The aim is the pressure giving CdSe (zinc blende) a volume per atom of 28.2 Å³, within 0.1 Å³, found by PET-OMat-S calculations in UPET. The computed data cover only the settings 0, 1, 2, 3 and 4 GPa.

At 0 GPa the result is 29.9 Å³. The value so far is too high. Since pressure lowers the volume per atom, the next run uses 1 GPa, which gives 29.3 Å³. A straight line through the last two runs reaches the target at about 2.8 GPa, and the nearest available setting, 3 GPa, gives 28.2 Å³. The result matches the target of 28.2 Å³ within the tolerance, so the search ends after three runs.